The density of WAs2 (C2/m) as a function of biaxial strain in the (010) plane

At what biaxial strain in the (010) plane does the density of WAs2 (C2/m) reach 11.000 g/cm³ within 0.020 g/cm³? Runs with r2SCAN in the unnamed code settle this. Calculations are available only at -1.2, 0, +1.2 and +2.4 %, so the answer must be chosen from these settings.

Starting at 0 % gives 10.857 g/cm³. Because stretching a crystal usually lowers its density, a value that is too low calls for a move to -1.2 %. That setting gives 11.011 g/cm³. This agrees with the target of 11.000 g/cm³ within the tolerance, so the search ends after two runs.